### Searching crystals of four elements for a given maximum zone-centre phonon frequency without LO shift

I wanted to find, among 11 crystals of four elements, one with a maximum zone-centre phonon frequency without LO shift of 954 cm⁻¹ give or take 20 cm⁻¹. Each candidate was calculated in turn with PET-OMat-S in UPET 0.3.1. From earlier calculations I already had the mean nearest-neighbour distance of each candidate:

```
candidate           mean nearest-neighbour distance (Å)
ScTiAl2O6 (P-3m1)                                1.9230
YGaIn2N4 (Pmm2)                                  2.2803
AlInCu2Te4 (I-4)                                 2.6386
AlGaSbP (Pm)                                     2.4644
Hf3TiNb2N6 (P-3m1)                               2.2220
Pd2PtIrSi4 (Pm)                                  2.4283
Cu2GeTeS2 (Imm2)                                 2.3470
YScAl4N6 (Cm)                                    1.9469
Al2B2SbN3 (P3m1)                                 1.7490
YFeNiSi2 (I-4m2)                                 2.4333
VGeN2F2 (Pm)                                     1.8964
```

I chose the next candidate using a trend from earlier results: for crystals of four elements, a larger mean nearest-neighbour distance mostly means a lower maximum zone-centre phonon frequency without LO shift. I started with AlInCu2Te4, which gives 286 cm⁻¹. The value is too low, so Al2B2SbN3 is tried next for its smaller mean nearest-neighbour distance of 1.7490 Å. It gives 963 cm⁻¹. So this is the crystal I was looking for.